Which of 13 crystals of space group P2/m has a density of 8.30 g/cm³, to within 0.20 g/cm³? We calculate the density with MACE-MPA-0 in MACE, one candidate at a time.

Each candidate's mean atomic mass is already available. The table below collects these values.

| candidate | mean atomic mass (u) |
|---|---|
| MnCoSn2 | 88 |
| AlCuSO | 35 |
| W3MoSi8 | 73 |
| TaMo3 | 117 |
| Si3SnO8 | 28 |
| Li2GaInO4 | 33 |
| ZrTa2Mo3C6 | 68 |
| HfTiV2N4 | 48 |
| ZrTaC2 | 74 |
| TaNb3Se8 | 91 |
| SiGe3O8 | 31 |
| MgSnPb2Te4 | 133 |
| HfTi2NbN4 | 53 |

We let earlier results for crystals of space group P2/m guide the choice. In those, a higher mean atomic mass mostly came with a higher density.

We begin with ZrTaC2, for which the calculation gives 10.22 g/cm³. Too high, then, and so the next candidate should have a lower mean atomic mass. We take HfTiV2N4 (48 u) and find 8.27 g/cm³. HfTiV2N4 meets the target with 8.27 g/cm³, close enough to 8.30 g/cm³, after two runs.